The search covers 11 crystals that contain sodium for a band gap of 4.193 eV, within 0.100 eV. Each candidate is run separately with PBE+D4 in VASP. From earlier calculations, the candidates have the following formation energies:

| candidate | structure | formation energy (eV/atom) |
|---|---|---|
| Na6Te2ClO8F | Fm-3m | -1.6187 |
| Na6S2ClO8F | Fm-3m | -2.0108 |
| Na2S | antifluorite | -1.1115 |
| NaAuO | Cmme | -0.7213 |
| NaSr3SbO6 | R-3c | -2.4517 |
| Na2Sr6BiSbO12 | R-3 | -2.3331 |
| Na2S | Pnma | -1.0817 |
| Na2S | P6_3/mmc | -1.0231 |
| NaSr3BiO6 | R-3c | -2.2174 |
| NaBr | rock salt | -1.7492 |
| NaHF2 | R-3m | -2.2910 |

Among crystals that contain sodium, those whose formation energy is higher have mostly shown a smaller band gap in earlier results. The search uses this as a guide. The first candidate, Na6S2ClO8F, gives 4.895 eV. To come down, the next choice is NaBr, whose formation energy of -1.7492 eV/atom is higher. It gives 4.198 eV. That matches the target of 4.193 eV, so this is the crystal sought, found after two runs.